This part of the data set records a search for the thickness of a film with (11-20) faces that brings the work function of BaSi2 (CdI2 type) to 3.225 eV, to within 0.010 eV, using calculations with PBE in PySCF. Calculations in this data set can be run only at 6.1, 8.2, 10.2 and 12.2 Å, and no intermediate settings are available.

The first run, at 12.2 Å, gives 3.094 eV. The search began at one end of the settings, where the result turned out too low. Only one direction was left open after that, and the following run, at 10.2 Å, gave 3.151 eV. Moving in the same direction as before, since the previous step fell short, the next run at 6.1 Å yields 3.307 eV. Because the values at 6.1 Å and 10.2 Å lie on either side of the target, the next point is chosen at 8.2 Å, between them. It gives 3.226 eV. With this the search was complete, since the result is within the tolerance.